The target is a density of 5.76 g/cm³ for CuBSe2 (I-42d), within 0.01 g/cm³. The setting to vary is the biaxial strain in the (100) plane. Each run uses PBEsol in VASP. The available settings are -0.5, 0, +0.5 and +1 %, and no others.

The first run is at -0.5 %. It gives 5.84 g/cm³. So far the value is too high. Since stretching a crystal usually lowers its density, we move to +0.5 %. The result is 5.78 g/cm³.

A straight line through the last two runs reaches the target at about +0.83 %. The nearest available setting is +1 %. It gives 5.75 g/cm³. This is within the tolerance. The search ends.